**Finding the pressure that gives BAs (zinc blende) a target mean nearest-neighbour distance**

Which pressure brings the mean nearest-neighbour distance of BAs (zinc blende) to 2.052 Å, within 0.002 Å? The answer is sought with PBEsol in GPAW. Calculations are available only at the following settings: 0, 2.5, 5, 7.5 and 10 GPa.

We start at 7.5 GPa and obtain 2.035 Å. The value so far is too low. Since pressure usually brings the atoms closer together, the next run moves to 2.5 GPa, which gives 2.056 Å.

The runs at 2.5 GPa and 7.5 GPa lie on either side of the target. At 5 GPa, in between, we obtain 2.045 Å. The search ends without a match. Settings 2.5 GPa and 5 GPa are neighbours, and their results enclose the target of 2.052 Å, yet both miss the tolerance. Closest is 2.5 GPa at 2.056 Å. Linear interpolation places the target near 3.4 GPa.